Search over biaxial strain in the (0001) plane for a chosen mean nearest-neighbour distance of Ni3Pd4 (R-3m)

This search looks for the biaxial strain in the (0001) plane at which the mean nearest-neighbour distance of Ni3Pd4 (R-3m) equals 2.588 Å within 0.001 Å. Each run is an MEAM calculation in LAMMPS 22 Jul 2025. The workflow only runs at a fixed set of settings, so I can choose among 0, +1, +2 and +3 % and no other values.

I start at 0 %, which gives 2.595 Å.

Because the first run, at the end of the range, gave a value that was too high, I could only move in one direction. I chose +1 % and obtained 2.591 Å.

The straight line through the last two results crosses the target at about +1.8 %. At the nearest setting, +2 %, I get 2.587 Å.

This result is close enough to the target of 2.588 Å, and I end the search after three runs.